Among 15 crystals of four elements, the aim is to find one with a density of 4.621 g/cm³, within 0.200 g/cm³, by calculating the density with SevenNet-l3i5 in SevenNet for one candidate after another.

Already known for each candidate is the mean atomic mass, given in the following table.

| candidate | mean atomic mass (u) |
|---|---|
| LiScZr2O6 (I-42m) | 33.0 |
| Al3GaSb2P2 (R3m) | 57.0 |
| VFeCoGe (F-43m) | 59.6 |
| TiVW2O10 (Pmm2) | 44.7 |
| Mg4Zn2CdO7 (C2/m) | 32.3 |
| CoPtSeO (R3m) | 87.2 |
| TaPb2AsS6 (C2/m) | 86.3 |
| LiLa2TaO6 (P2_1/c) | 56.2 |
| Ba2NbFeO6 (Fm-3m) | 51.9 |
| ZrHf2TiS8 (P-42m) | 62.7 |
| LiMnPO4 (I-4) | 22.4 |
| ZrSnPb2O6 (P4mm) | 72.0 |
| Sc2MnFeSi2 (P-4m2) | 42.8 |
| La6ZnGeC2 (P4/mmm) | 99.5 |
| Ga4SbAsP2 (I-4) | 67.2 |

The choice is guided by earlier results for crystals of four elements: in these, a higher mean atomic mass mostly comes with a higher density.

The first candidate is VFeCoGe, and its density comes out as 8.288 g/cm³.

With the result above the target, LiMnPO4 is chosen for its lower mean atomic mass of 22.4 u. It gives 2.836 g/cm³.

Taking a straight line through the last two results, a mean atomic mass of about 34.6 u should meet the target. This makes LiScZr2O6, at 33.0 u, the next choice, and it gives 4.256 g/cm³.

Next, because the value is too low, comes Sc2MnFeSi2, whose mean atomic mass of 42.8 u is higher. Its result is 4.430 g/cm³.

The crystal thus meets the target within the tolerance, and the search ended.